### Finding a suitable density among crystals that contain iridium

Here the question is which of 14 crystals that contain iridium reaches a density of 14.523 g/cm³, within 0.400 g/cm³. The candidates are calculated with r2SCAN in VASP, one at a time. We start from the mean atomic mass, which is known for all candidates. It is listed here:

| candidate | structure | mean atomic mass (u) |
|---|---|---|
| LaIr3 | R-3m | 178.89 |
| La2CeIr9 | R3m | 178.99 |
| NiIrSiGe | Pmm2 | 87.91 |
| TaAlCoIr | P4mm | 114.77 |
| IrRuSiGe | P2_1 | 98.50 |
| Ni5IrWMo | Amm2 | 95.68 |
| Rh3Ir | Cu3Au type | 125.24 |
| FeNi2Ir3Si3 | P3m1 | 92.68 |
| IrBi2 | P2_1/c | 203.39 |
| TaIr5 | C2/m | 190.34 |
| NbIr6W | P-6m2 | 178.76 |
| Ir5Ru | C2/m | 177.03 |
| VIr | P4/mmm | 121.58 |
| IrW3O8 | Immm | 72.64 |

In earlier results for crystals that contain iridium, the mean atomic mass and the density have mostly risen together, so that a higher mean atomic mass usually means a higher density. We follow this pattern when choosing the next candidate. The first candidate is NbIr6W, with a density of 20.206 g/cm³. This is too high, so a crystal with a lower mean atomic mass comes next: IrRuSiGe, with 98.50 u. It gives 11.443 g/cm³. A linear estimate from the two most recent results suggests a mean atomic mass of roughly 126.71 u. The closest candidate left is Rh3Ir, at 125.24 u, which yields 14.974 g/cm³. Joining the last two results with a straight line points to a mean atomic mass near 121.82 u. The closest remaining candidate is VIr, at 121.58 u, which yields 14.723 g/cm³. That is close enough to 14.523 g/cm³, and the search ends with this crystal.